Out of 8 crystals of space group P4_2/mnm that contain oxygen, I looked for one with a maximum zone-centre phonon frequency without LO shift of 888 cm⁻¹, within 10 cm⁻¹. Each candidate was calculated in turn using rigid-ion Morse in LAMMPS. The volume per atom of each candidate is already known from earlier calculations and is listed in the table below.

\begin{tabular}{lr}
\hline
candidate & volume per atom (Å³) \\
\hline
ZnO & 12.146 \\
SnO2 & 11.967 \\
GeO2 & 9.404 \\
MgO & 12.614 \\
Ti2Sn3O10 & 11.345 \\
SiO2 & 8.353 \\
ZrO2 & 12.791 \\
TiO2 & 10.467 \\
\hline
\end{tabular}

Previous results indicate that, for crystals of space group P4_2/mnm that contain oxygen, those with a larger volume per atom tend to have a lower maximum zone-centre phonon frequency without LO shift. I used this to select the candidates.

First, Ti2Sn3O10 was calculated, and the result is 872 cm⁻¹.

The value is below the target, so the next candidate has a smaller volume per atom. This is TiO2 (10.467 Å³), which gives 882 cm⁻¹.

This lies close enough to the target of 888 cm⁻¹, so the search ended with this crystal after two runs.